# Selecting from crystals of space group P-6 a crystal of given elastic constant C33

The question is which of 15 crystals of space group P-6 has an elastic constant C33 of 203 GPa, to within 20 GPa. The elastic constant C33 is calculated for one candidate at a time with UPET 0.3.1 at the PET-MAD-S 1.6 level. From earlier work, the mean nearest-neighbour distance is available for each of the candidates, and is collected in the following table.

```
candidate,mean nearest-neighbour distance (Å)
Hf3Ru3As2P,2.5413
Ta2NbV3N6,1.9708
TaNbVN3,2.0628
SrZrZn6Ge3,2.5783
ZrWN2,2.1053
Ge3Sn3P2N6,1.9679
La2Br3F3,2.7272
Ge3Sn3P8,2.3746
Ca3Ag3BiP2,2.8287
TaMoC2,2.1095
Pd6Si2Ge,2.4941
Ga2Pt6Ge,2.4912
GaPt6SiGe,2.4803
Pd6SiGe2,2.5016
Ge3Sn3P6N2,2.1364
```

In earlier results for crystals of space group P-6, the mean nearest-neighbour distances and elastic constants C33 have mostly moved in opposite directions, a larger mean nearest-neighbour distance usually meaning a lower elastic constant C33. The selection follows this pattern.

The first candidate is Pd6Si2Ge, whose elastic constant C33 comes out at 166 GPa. This is too low, so a crystal with a smaller mean nearest-neighbour distance is taken next: GaPt6SiGe, whose mean nearest-neighbour distance is 2.4803 Å. It gives 197 GPa. This crystal therefore meets the requirement, and the search is complete.